Looking through crystals that contain tellurium for the right minimum direct gap

Which of the 12 crystals that contain tellurium has a minimum direct gap of 2.440 eV, give or take 0.060 eV? I checked one candidate at a time with PBE calculations in Elk 10.4.9. The crystal structures were relaxed with PBEsol before these calculations.

Here are the known values of the mean atomic mass for all the candidates.

| candidate | structure | mean atomic mass (u) |
|---|---|---|
| MgCdTe2 | I-42d | 98 |
| MgCdTe2 | P3m1 | 98 |
| In2Te5 | I4/m | 124 |
| Na2Li2TeSe | R3m | 44 |
| Pb2TeSe | P3m1 | 155 |
| MgTe | zinc blende | 76 |
| BeTe | wurtzite | 68 |
| MgZnCdTe3 | P3m1 | 97 |
| ZnTe | zinc blende | 96 |
| Rb2Te | antifluorite | 100 |
| MgTe | wurtzite | 76 |
| ZnPbTe2 | P-4m2 | 132 |

The guide here was a trend from earlier results for crystals that contain tellurium, in which a higher mean atomic mass mostly comes with a smaller minimum direct gap.

The first candidate was MgCdTe2 (I-42d), and its minimum direct gap came out as 1.607 eV. Too low, so I picked BeTe, whose mean atomic mass of 68 u is lower. Its result was 2.795 eV. That is too high, so the next candidate needed a higher mean atomic mass: MgTe (zinc blende), with 76 u. It gave 2.470 eV. That matches the target of 2.440 eV, so the search among the crystals ended here after three runs.